### Screening crystals of space group P4/mmm for a given volume per atom

Aim: among 12 crystals of space group P4/mmm, find one with a volume per atom of 13.834 Å³ (tolerance 0.100 Å³). Each candidate is calculated in turn with rigid-ion Morse, using LAMMPS 22 Jul 2025. Candidates with their known mean atomic mass:

```
candidate   mean atomic mass (u)
BaTiAl2O6                   33.5
Ca2TiSnO6                   34.3
BaCa2Sn3O9                  47.8
Ca2TiGeO6                   29.7
Ba2SrSn3O9                  57.5
Ba2CaSn3O9                  54.3
Sr2CaTi3O9                  33.5
Sr3Ti2SnO9                  41.4
BaSrGe2O6                   46.6
Ca2TiSiO6                   25.2
SrSc2ZrO6                   36.5
Sr2ZrSnO6                   48.1
```

Past results for crystals of space group P4/mmm: where the mean atomic mass is higher, the volume per atom is mostly larger too. Choosing candidates on that basis.

The first crystal calculated is Sr2CaTi3O9, giving 11.847 Å³. That is below the target. Moved to a higher mean atomic mass with BaCa2Sn3O9, at 47.8 u. Result: 13.306 Å³. From a linear estimate the target should lie at a mean atomic mass of about 53.0 u. The nearest candidate still untried is Ba2CaSn3O9, at 54.3 u, which gives 13.672 Å³. Linear estimate from the last two results: target near a mean atomic mass of 57.2 u. Closest remaining candidate is Ba2SrSn3O9 (57.5 u). Result: 13.847 Å³. Match found: this is the crystal that was looked for. Search closed.